### Share of Sb replaced by As as a control parameter for the lattice parameter a of GaIn5Sb5P (Cm)

This section describes a search for the share of Sb replaced by As that brings the lattice parameter a of GaIn5Sb5P (Cm) to 14.499 Å, with a tolerance of 0.040 Å. All runs use PBE in VASP. No setting other than 0, 20, 60, 80 and 100 % can be used in a run.

The initial setting is 20 %, for which the calculation gives 14.870 Å. The result is too high, and one run does not show which way the setting should be changed. A second run is therefore made at 0 %, giving 15.105 Å.

A linear estimate places the target at about 52 %. Since 60 % is the nearest setting available, the next run is made there, with a result of 14.616 Å. A straight line through the last two runs reaches the target at about 74 %. The nearest available setting, 80 %, is used next and gives 14.406 Å. The search is closed without a setting that meets the tolerance. For 60 % and 80 %, neighbouring settings, the results enclose the target of 14.499 Å, but both miss it by more than allowed. 80 % gives the closer result, 14.406 Å. From a linear fit through the two results, about 71 % is estimated for the target.